Finding the biaxial strain in the (100) plane that gives BaTiO3 (Amm2) a prescribed density

The question to be answered is at which biaxial strain in the (100) plane the density of BaTiO3 (Amm2) reaches 5.609 g/cm³, within 0.020 g/cm³. It is answered by calculations with SevenNet-l3i5 in SevenNet. Calculations can be carried out at the following settings only: -2.4, -1.2, 0, +1.2 and +2.4 %.

First, the calculation is carried out at 0 %. The result is 5.706 g/cm³. It is known that stretching a crystal usually lowers its density. With the current value too high, the setting is therefore moved to +2.4 %, and 5.538 g/cm³ is obtained. Drawing a straight line through the two most recent results places the target at about +1.4 %. The calculation is carried out at +1.2 %, the setting closest to this, giving 5.621 g/cm³. The result agrees with the target within the tolerance, so the search is stopped after three runs.